**Crystals of space group Pmm2 that contain arsenic screened for a given volume per atom**

This search went through 9 crystals of space group Pmm2 that contain arsenic to find one with a volume per atom of 28.2 Å³, within 0.4 Å³, with the volume per atom obtained for each candidate in turn from PBE calculations in VASP.

The table below gives the mean atomic mass of every candidate, which was known beforehand.

```
candidate  mean atomic mass (u)
GaB3As4                      50
Al3BAs4                      49
InB3As4                      56
Al5As                        35
Ga4Sb3As                     90
Ga4As3P                      67
B4Sb3As                      60
In2SbAs                     107
GaAl3As4                     56
```

We used a trend seen in earlier results for crystals of space group Pmm2 that contain arsenic: a higher mean atomic mass mostly went with a larger volume per atom.

First, GaB3As4 was calculated, giving a volume per atom of 16.1 Å³. Because the last result was too low, In2SbAs, with a higher mean atomic mass of 107 u, was calculated next and gave 28.2 Å³. This was the crystal we had been looking for, and the search ended there.